Target: transverse speed of sound of 2.04 km/s, within 0.10 km/s, among 13 crystals of space group I-4m2. Method PET-OMAD-S+D3(BJ), program UPET, one candidate per run. For reference, the volume per atom of each candidate, known from previous calculations, is tabulated here.

```
candidate    volume per atom (Å³)
AlGa2P3                    19.690
AlGa2As2N                  17.901
Ga4InSb5                   28.615
Mg5Te3Se2                  29.168
YSc2InN4                   12.042
AlGa2Sb3                   27.736
AlGa2N3                    10.887
Zn2BeSeS2                  17.868
Al2InSbAs2                 25.821
Zn5Te3Se2                  24.799
MgZn3Cd4Te8                30.491
LuScV2O8                   11.986
AlGa2As3                   22.102
```

Previous results show that, for crystals of space group I-4m2, the volumes per atom and transverse speeds of sound mostly move in opposite directions: a larger volume per atom goes with a lower transverse speed of sound. The choice was made accordingly.

First run, AlGa2As3: transverse speed of sound 2.75 km/s. The value exceeds the target. A larger volume per atom is chosen, that of AlGa2Sb3 (27.736 Å³), giving 2.27 km/s. The target corresponds, by a straight line through the two latest results, to a volume per atom of about 30.436 Å³. MgZn3Cd4Te8 is closest at 30.491 Å³. It gives 1.68 km/s. By the linear estimate, the volume per atom should be about 28.810 Å³. Nearest among the remaining crystals: Ga4InSb5, 28.615 Å³, giving 2.03 km/s. The crystal sought is therefore this one. No further candidates were examined.